## Screening crystals of space group R-3 for a set shear modulus

We have 12 crystals of space group R-3 and want one with a shear modulus of 24.25 GPa, give or take 3.00 GPa. Each candidate gets its own PBEsol calculation in VASP 6.6.1. Earlier calculations already give the formation energy of each candidate, listed below.

```
candidate  formation energy (eV/atom)
LiAsCl6                       −0.7854
CaMgSi2O6                     −2.9092
CaPbC2O6                      −1.9046
AlInS3                        −0.8335
ScAlBi2O6                     −2.3169
Mg6WSO12                      −2.3687
SnSiO3                        −2.2661
RbPF6                         −2.8477
La2TiPbO6                     −2.8952
YAlO3                         −3.2969
RbAlC2O6                      −2.0276
AlGaSe3                       −0.6112
```

Among crystals of space group R-3, a higher formation energy mostly goes with a lower shear modulus, according to earlier results. The search uses this to pick its next candidate.

The first candidate is RbAlC2O6, and its shear modulus comes out at 35.04 GPa. Too high. We turn to CaPbC2O6, whose formation energy is higher at −1.9046 eV/atom, and obtain 25.63 GPa. This is the crystal the search is after, found after two runs.